We have 9 crystals that contain phosphorus and want one whose transverse speed of sound is 3.2 km/s, give or take 0.1 km/s. The transverse speed of sound is calculated with UPET at the PET-OMAD-S level, one crystal at a time.

Before we begin, it helps to look at the volume per atom of each candidate, known from earlier calculations.

| candidate | structure | volume per atom (Å³) |
|---|---|---|
| Ag2AsPN4 | I-4 | 11.846 |
| Ca2LaPC | P4mm | 24.503 |
| In3As2P | P3m1 | 27.276 |
| TaNbP2 | Pc | 15.507 |
| B5SbAsP3 | R3m | 13.149 |
| Al6As5P | P3m1 | 22.466 |
| GaIn2AsP2 | Cc | 24.357 |
| Ga2In3As3P2 | R3m | 24.910 |
| Al6SbAs4P | Cm | 23.384 |

Among crystals that contain phosphorus, a larger volume per atom has mostly gone with a lower transverse speed of sound in earlier results, and this helps us decide what to try next.

First, TaNbP2: the calculation gives 3.4 km/s.

That is too high, so we pick a crystal with a larger volume per atom: Al6As5P, whose volume per atom is 22.466 Å³. It gives 3.3 km/s.

The result is near enough to 3.2 km/s, and this crystal is the one we wanted.